The question to be answered is at which pressure the density of W2Te3Se (P-3m1) reaches 9.877 g/cm³, within 0.040 g/cm³. It is answered by calculations with SevenNet-0+D3(BJ) in SevenNet. It is assumed that runs are possible at 0, 1, 2 and 4 GPa and at no other settings.

The search is begun at 0 GPa, where 9.796 g/cm³ is found. It is known that pressure raises the density. With the current value too low, the setting is therefore moved to 1 GPa, and 9.979 g/cm³ is obtained. The search is ended without success. Although 9.877 g/cm³ is bracketed by the results for 0 GPa and 1 GPa, both lie outside the tolerance. The best available setting is 0 GPa, with 9.796 g/cm³, while interpolation suggests that the target would be reached at about 0.4 GPa.